Finding a crystal with a target minimum direct gap among crystals that contain hafnium

Among 14 crystals that contain hafnium, we look for a minimum direct gap of 1.355 eV, within 0.200 eV, by computing one candidate at a time with SCAN in VASP. The geometries stem from an earlier relaxation at the LDA level. We list the known mean atomic mass of the candidates below.

| candidate | structure | mean atomic mass (u) |
|---|---|---|
| Zr3HfO8 | Pmm2 | 48 |
| HfGeO4 | Cmmm | 53 |
| Sc4ZrHfSi2O14 | Cm | 33 |
| Hf2AgIrSn2 | R3m | 149 |
| Hf5GeN8 | Pm | 77 |
| CaHfO2F2 | R3m | 48 |
| Hf3SnO8 | P3m1 | 65 |
| Y4ZrHfSi2O14 | Cm | 41 |
| HfTiO4 | I-4m2 | 48 |
| KLaHf2O6 | P4/mmm | 63 |
| Hf3TiO8 | Pmm2 | 59 |
| HfSi2O6 | C222 | 37 |
| Ba2HfTiO6 | P4/mmm | 60 |
| ZrHfIn4Si2O14 | Cm | 46 |

The choice of candidates follows a trend seen in earlier results for crystals that contain hafnium. In these, a higher mean atomic mass usually comes with a smaller minimum direct gap.

The first candidate is Zr3HfO8, whose minimum direct gap comes out at 4.807 eV.

Since the result is too high, the next candidate has a higher mean atomic mass. Hf5GeN8 (77 u) gives 1.724 eV.

A higher mean atomic mass should lower the result, so we calculate Hf2AgIrSn2, with 149 u, and find 1.408 eV.

The crystal thus meets the target of 1.355 eV, and no further candidate is needed.